Tuning of Al2GaN3 (P3m1) toward a target mean nearest-neighbour distance by means of the strain along [0001] under uniaxial stress

The aim is to identify the strain along [0001] under uniaxial stress for which the mean nearest-neighbour distance of Al2GaN3 (P3m1) equals 1.9165 Å to within 0.0008 Å. This is addressed by calculations with VASP at the PBEsol level. Only the settings 0, +1, +2 and +3 % could be sampled in the runs.

A first run at 0 % gives 1.9005 Å.
The last value was found to be too low. This points to the side of +1 %, because stretching a crystal usually moves its atoms apart, and a value of 1.9077 Å was obtained with that setting.
A straight line through the last two results reaches the target at about +2.2 %. The nearest available setting, +2 %, gives 1.9129 Å.
The last two runs define a straight line that meets the target near +2.7 %. The closest setting that can be used is +3 %, which gives 1.9169 Å.
The target value, 1.9165 Å, is thus reached within the tolerance, and the search was stopped.